## Dependence of the lattice parameter a of LaC2 (I4/mmm) on pressure

Calculations with PET-OMAD-S in UPET are used to determine the pressure at which LaC2 (I4/mmm) has a lattice parameter a of 3.7818 Å, within 0.0060 Å. Calculations are available only at 0, 2.5, 5, 7.5 and 10 GPa, so the question can be answered only for these settings.

Starting at 0 GPa, the calculation returns 3.8815 Å. It is known that pressure usually shortens the lattice parameters. With the current value too high, the search therefore continues at 5 GPa, where the result is 3.8190 Å. Drawing a straight line through the two most recent results puts the target near 8.0 GPa. The closest setting that can be used, 7.5 GPa, yields 3.7853 Å. In total three runs were needed, as this result falls within the tolerance.